## PdPt3Bi8 (R-3): setting the lattice parameter a by way of the share of Bi replaced by Sb

Here the task is to find which share of Bi replaced by Sb gives PdPt3Bi8 (R-3) a lattice parameter a of 9.546 Å, within 0.020 Å, and PBE calculations in SIESTA do the work. We're limited here, because the only settings available for a run are 0, 12.5, 62.5, 87.5 and 100 %.

The first run is at 100 %, and it comes out at 9.328 Å. An extreme setting was tried first, and its value is too low. The search therefore moves to the remaining side, starting with 87.5 %, which yields 9.439 Å.

Since the last step went the right way without reaching the target, 62.5 % is next, and it gives 9.544 Å. This lands close enough to 9.546 Å, so we are done after three runs.